Which of 9 crystals that contain tantalum has a density of 10.66 g/cm³, within 0.20 g/cm³? Candidates are calculated one at a time with PBEsol in VASP 6.6.1.

The mean atomic mass of each candidate is already known and is listed below.

```
candidate,structure,mean atomic mass (u)
Ta2VMn3Sn2,Amm2,101.88
Ta2Nb3C5,Immm,70.07
HfTiTaN3,Imm2,74.89
HfTaNbSi6,P2,68.98
TiTaGe2,Pmmm,93.52
BaNaTa2O6,P4/mmm,61.82
Ta2FeRu,P4/mmm,129.70
SrTaSi2Sn2,Amm2,93.69
TaIr2MoSi2,Pmc2_1,119.58
```

Earlier results are available for crystals that contain tantalum. They show that the density mostly rises with the mean atomic mass, so a higher mean atomic mass points to a higher density. This guides the selection.

1. For HfTiTaN3, the first candidate, the density is 11.92 g/cm³.
2. Too high a result calls for a lower mean atomic mass. The candidate BaNaTa2O6, at 61.82 u, gives 7.93 g/cm³.
3. A linear estimate gives a mean atomic mass of about 70.76 u. Among the remaining candidates, Ta2Nb3C5 comes closest at 70.07 u. It gives 10.59 g/cm³.

This crystal meets the target within the tolerance. The search is complete.